This section determines the biaxial strain in the (0001) plane at which the volume per atom of RbNiCl3 (P6_3/mmc) reaches 22.61 Å³, within 0.06 Å³. The answer is obtained from PBEsol calculations in VASP. The available runs are restricted to the settings -3, -2, -1 and 0 %.

The first run, at 0 %, gives 23.79 Å³. It is known that stretching a crystal usually gives it more volume. With the present value too high, the appropriate next setting is -1 %, and it gives 23.40 Å³.

A straight line through the last two runs reaches the target at about -3.0 %. The nearest available setting is -3 %, which gives 22.62 Å³. This lies within the tolerance, and the search is complete after three runs.

The runs described above are listed below in the order in which they were performed.

| strain (%) | volume per atom (Å³) |
|---|---|
| 0 | 23.79 |
| -1 | 23.40 |
| -3 | 22.62 |